Target: a mean nearest-neighbour distance of 2.516 Å for NbWSe3S (P3m1), within 0.001 Å. To get there, the biaxial strain in the (0001) plane is changed and each run is calculated in VASP with PBE+D3(BJ). Runs can be done only at -1, -0.5, 0, +0.5 and +1 %.

At 0 % the result is 2.522 Å. Current value too high. As stretching a crystal usually moves its atoms apart, -0.5 % is the setting to try now. It gives 2.519 Å. Straight-line estimate: -1.00 %. The run at -1 %, nearest to it, yields 2.516 Å. Target reached, and the search ends after three runs.